Calculations with PBE in VASP are used to find, among 11 crystals of space group P3m1, one with a minimum direct gap of 2.64 eV within 0.10 eV. Each calculation treats a single candidate.

For all candidates the mean atomic mass is available in advance. It is listed below.

| candidate | mean atomic mass (u) |
|---|---|
| Na2LiBr2Cl | 41.4 |
| CaZn3Cd2O6 | 46.4 |
| ZnPb2Te2S | 127.8 |
| Sr2PH | 51.8 |
| LaInS3 | 70.0 |
| Si7Ge9 | 53.1 |
| Sc2Al5BN8 | 21.7 |
| Mg5HgTe4Se2 | 82.5 |
| Mg6TeSe5 | 55.7 |
| LuAlO3 | 50.0 |
| SnPb2Se2S | 120.5 |

Earlier results for crystals of space group P3m1 show that those with a higher mean atomic mass mostly have a smaller minimum direct gap. This guides the choice of the next candidate.

1. For CaZn3Cd2O6, the first candidate, the calculation gives 0.47 eV.
2. Since the value is too low, the search moves to a lower mean atomic mass and takes Sc2Al5BN8 (21.7 u), which yields 2.71 eV.

The crystal thus meets the target of 2.64 eV, and no further candidate is examined.